For CdSiAs2 (I-42d), the aim is a longitudinal speed of sound of 4.53 km/s, within 0.04 km/s. The question is what share of As replaced by Sb gets there, and r2SCAN calculations in VASP answer it. Here the choice is restricted: a run can be set up at 0, 25, 50, 75 and 100 %, but nowhere else.

At 0 %, the starting point, the result is 4.79 km/s. With the first run at a limit of the range and its value too high, the remaining candidates all lie on one side. Trying 25 % next gives 4.55 km/s. That meets the target within the tolerance, so no further runs are needed.